Finding the biaxial strain in the (0001) plane that gives AlInO3 (R3c) a chosen minimum direct gap

The task: find the biaxial strain in the (0001) plane at which AlInO3 (R3c) has a minimum direct gap of 2.247 eV, give or take 0.008 eV. Calculations with PBE, run in GPAW, will answer it. Before you choose, check which settings are available. The calculations exist only for 0, +0.5, +1 and +1.5 %.

The first calculation, at 0 %, gives 2.297 eV. With the first run at the end of the range and its value too high, the settings on one side are all that is left. The run with +1 % gives 2.198 eV. A straight line through the last two runs reaches the target at about +0.51 %. The nearest available setting is +0.5 %, which gives 2.249 eV. This result is close enough to the target of 2.247 eV, and the search stops here after three runs.